To locate the pressure at which Pt9Re (P-6m2) attains a lattice parameter a of 2.7061 Å within 0.0030 Å, we performed LDA calculations in GPAW at several settings. Within the present set of calculations, the setting can take only the values 0, 3, 6 and 12 GPa, and values in between are not accessible.

Starting at 0 GPa, we obtain 2.7284 Å.

As the current result is too high and pressure usually shortens the lattice parameters, the search continues on the side this indicates, with 6 GPa. That run gives 2.7127 Å.

The last step went in the right direction but not far enough, so we continue further to 12 GPa, which gives 2.6984 Å.

Since 6 GPa and 12 GPa are adjacent settings whose results bracket the target of 2.7061 Å, and neither result falls within the tolerance, the search closes without success. The best available choice is 6 GPa, at 2.7127 Å, and the straight line joining the two results meets the target at about 8.8 GPa.